To find the pressure that brings the mean nearest-neighbour distance of Mg3SbP (P3m1) to 2.635 Å within 0.004 Å, a series of PET-MAD-S 1.6+D3(BJ) calculations was run in UPET. Calculations are, however, available only at 0, 2, 4 and 6 GPa, so the answer must be drawn from these settings alone.

The first run, at 0 GPa, gives 2.685 Å.

It is known that pressure usually brings the atoms closer together. As the result obtained so far is too high, the search moves accordingly to 4 GPa, where the value is 2.633 Å.

The target of 2.635 Å is thereby met to within the tolerance, and the search stops here.